Aim: find the pressure at which C4S3Cl4 (P-1) has a lattice parameter b of 7.821 Å, within 0.020 Å, using rVV10 in the unnamed code. We can run at 0, 1.5, 3 and 4.5 GPa only.

The first run, at 1.5 GPa, gives 7.638 Å. Because pressure usually shortens the lattice parameters, a value that is too low points to 0 GPa as the next setting. It gives 7.814 Å. That is close enough to the target of 7.821 Å, and the search stops after two runs.